Adjusting the pressure until InTlBi2 (P3m1) has the required lattice parameter c

Which pressure puts the lattice parameter c of InTlBi2 (P3m1) at 7.752 Å, within 0.020 Å? Calculations with PBEsol in VASP settle it. Runs are only available at 0, 1.5, 3 and 6 GPa.

Starting at 3 GPa: 7.666 Å. Pressure usually shortens the lattice parameters. With the current value too low, that points to 0 GPa, and the run there gives 7.857 Å. The last two runs, joined by a straight line, put the target near 1.6 GPa. The closest available, 1.5 GPa, gives 7.752 Å. That is within the tolerance, so the search stops here.